This entry searches for the thickness of a film with (110) faces at which TiFe (CsCl type) has a density of states near the Fermi level of 1.02 states/eV per atom, within 0.05 states/eV per atom. All runs use WC in GPAW. The crystal structures come from an earlier relaxation with r2SCAN. Runs are available only at 4.1, 8.2, 12.4 and 16.5 Å.

The search starts at 16.5 Å. The result is 0.57 states/eV per atom. The first run sat at an extreme setting and came out too low. That leaves settings on one side only. 12.4 Å is next. It gives 0.72 states/eV per atom. Still short of the target, in the right direction. The next run is at 8.2 Å, giving 0.99 states/eV per atom. That is close enough to 1.02 states/eV per atom. Search done after three runs.